At which biaxial strain in the (001) plane does the band gap of ZrSnPb2O6 (Cm) come to 2.42 eV, within 0.01 eV? Calculations with PBEsol, run in SIESTA 5.4.2, are used to answer this. No settings other than -1.2, 0, +1.2 and +2.4 % are available for runs.

First, 0 % is tried, giving 2.45 eV. The value is too high, and the direction to go is not yet clear. A second run at -1.2 % gives 2.48 eV.

A straight line through the last two runs reaches the target at about +1.2 %. The nearest available setting, +1.2 %, gives 2.43 eV. This is close enough to the target. The search was completed in three runs.